Our goal is a crystal with a mean nearest-neighbour distance of 2.56 Å, within 0.02 Å, chosen from 9 crystals that contain nickel. The calculations use PET-OMat-S in UPET, and we run them for one candidate at a time.

For each candidate, the mean atomic mass is already available. The table below lists it.

\begin{tabular}{lr}
\hline
candidate & mean atomic mass (u) \\
\hline
NiHg4 (Im-3m) & 172.21 \\
NiCu2Ag (F-43m) & 73.41 \\
Co4Ni3Cu (P-4m2) & 59.42 \\
LaNi2Si2 (I4/mmm) & 62.49 \\
BaSrNiWO6 (F-43m) & 56.35 \\
Co3Ni (C2/m) & 58.87 \\
Ni2NCl (P3m1) & 41.71 \\
Mn2NiPd (P4/mmm) & 68.75 \\
NdAl3NiPd (P6\_3/mmc) & 65.05 \\
\hline
\end{tabular}

Earlier calculations on crystals that contain nickel show a trend that guides our choice: crystals of this kind with a higher mean atomic mass mostly have a larger mean nearest-neighbour distance.

Our first choice is Ni2NCl, and the calculation gives 1.92 Å. Too low. So the next pick has a higher mean atomic mass. NiHg4, with 172.21 u, gives 2.68 Å. The result is above the target. Moving to a lower mean atomic mass leads to NiCu2Ag, whose mean atomic mass is 73.41 u. The calculation gives 2.57 Å. Because this result is within the tolerance, this crystal is the one we were looking for.